I looked for the pressure at which Ga3AlAs4 (Amm2) has a change in volume per atom of -7.740 %, within 0.300 %. The runs used PET-OMat-S in UPET. We can only run it at 2, 4, 6 and 8 GPa.

First I tried 4 GPa. The result was -5.555 %. That is too high. One run doesn't tell which way to go, so I ran a second one at 2 GPa. It gave -2.994 %.

A straight line through the last two runs reaches the target at about 5.7 GPa. The nearest available setting is 6 GPa. It gave -7.800 %. This lies within the tolerance of the target. The search took three runs.